# Reaching a target density in SmAl3Co2 (P6/mmm) by varying the biaxial strain in the (0001) plane

This study searches for the biaxial strain in the (0001) plane that brings the density of SmAl3Co2 (P6/mmm) to 5.99 g/cm³, to within 0.01 g/cm³, using SevenNet-l3i5 calculations in SevenNet 0.13.0. Runs can be performed at 0, +0.5, +1 and +1.5 %, and at no settings in between.

The first run, at +0.5 %, gives 5.95 g/cm³.

At this point the result is too low. It is known that stretching a crystal usually lowers its density. This points the search toward 0 %, where the value is 5.99 g/cm³.

This meets the target of 5.99 g/cm³ within the tolerance, so the search stops after two runs.